Here the question is which crystal among 14 crystals of two elements reaches an elastic constant C11 of 303.0 GPa, within 7.0 GPa. We calculate the elastic constant C11 candidate by candidate with rVV10 in the unnamed code.

From earlier calculations we know the volume per atom of each candidate, and these values are collected in the table that follows.

```
candidate  structure  volume per atom (Å³)
GeSe             R3m                 24.66
HfSe2      CdI2 type                 25.77
NbTe2       P6_3/mmc                 28.25
TaSe2      CdI2 type                 22.78
PdS2            Pa-3                 18.14
SnI2            R-3m                 41.65
ZrTe2      CdI2 type                 31.35
MoTe2       P6_3/mmc                 26.59
CoCl2      CdI2 type                 20.69
YCu        CsCl type                 21.16
MoS2        P6_3/mmc                 18.53
CuO           P4/nmm                 12.11
HgI2        P4_2/nmc                 41.01
MnCl2           R-3m                 22.69
```

Among crystals of two elements, earlier results show that the elastic constant C11 is mostly lower when the volume per atom is larger, which gives us a sensible order in which to test the candidates.

As a first candidate we take MnCl2, which gives 65.1 GPa. Since we are below the target, the next candidate should have a smaller volume per atom. We choose PdS2, whose volume per atom is 18.14 Å³, and get 83.8 GPa. The result lies below the target. Following the rule of thumb, we pick a crystal whose volume per atom is smaller, namely CuO (12.11 Å³), and obtain 303.1 GPa. This crystal is therefore the one we were looking for, and the search ends here.